# A target density for Cd2AsCl (P3m1): search over the biaxial strain in the (0001) plane

The task is set for Cd2AsCl (P3m1). At which biaxial strain in the (0001) plane does its density come to 4.50 g/cm³, within 0.01 g/cm³? Calculations with PET-OMat-S in UPET are used to answer this. Runs are possible only at -1, 0, +1 and +2 %.

The first run is made at 0 %. It gives 4.46 g/cm³. The present value is too low. The side to search is set by a known relation: stretching a crystal usually lowers its density. Accordingly -1 % is used. It yields 4.50 g/cm³. The target of 4.50 g/cm³ is therefore reached within the tolerance. The search stops here.